## Search among crystals that contain lutetium for a given bulk modulus

Calculations with PBE in the unnamed plane-wave code were made for one candidate after another, to find among 9 crystals that contain lutetium one with a bulk modulus of 92.80 GPa within 3.00 GPa.

The volume per atom of each candidate was known from earlier calculations and is listed in the table below.

| candidate | volume per atom (Å³) |
|---|---|
| LuPtBi (half-Heusler) | 24.840 |
| Lu2YN3 (Immm) | 13.923 |
| Lu4SeS3 (Pm-3m) | 20.253 |
| Lu2TaNbO8 (P2) | 12.234 |
| LuGaO3 (R3c) | 11.673 |
| LuMnCoSi2 (I-4m2) | 14.754 |
| LuS (rock salt) | 19.505 |
| LuNbSiGeO8 (I-4m2) | 11.582 |
| LuSc3Al2Ga2O12 (R3) | 10.680 |

Among crystals that contain lutetium, a larger volume per atom had mostly gone with a lower bulk modulus in earlier results, and the candidates were chosen accordingly.

The first candidate was LuGaO3, with a bulk modulus of 136.33 GPa. A result that high called for a larger volume per atom. The next candidate, LuS, with a volume per atom of 19.505 Å³, gave 102.42 GPa. A straight line through the last two results put the target at a volume per atom of about 21.727 Å³. Of the remaining candidates, Lu4SeS3 (20.253 Å³) came nearest and gave 97.14 GPa. The result exceeded the target, and LuPtBi, whose volume per atom was 24.840 Å³, was chosen for its larger volume per atom. It gave 91.88 GPa. This was the crystal that had been looked for, and the search ended.